Which biaxial strain in the (0001) plane brings the density of states near the Fermi level of ReTeS (R3m) to 0.748 states/eV per atom, give or take 0.001 states/eV per atom? The answer comes from r2SCAN+D3(BJ) calculations in GPAW. Results are available for -1, 0, +1 and +2 %, and nowhere in between.

First, at 0 %: 0.750 states/eV per atom.

The value is above the target. With only one run, the direction is not yet known, so +1 % is tried next and gives 0.785 states/eV per atom.

With the previous step going the wrong way, the search turns to the other side, at -1 %, where the result is 0.748 states/eV per atom.

Since this lies within the tolerance of the target, no further runs are needed.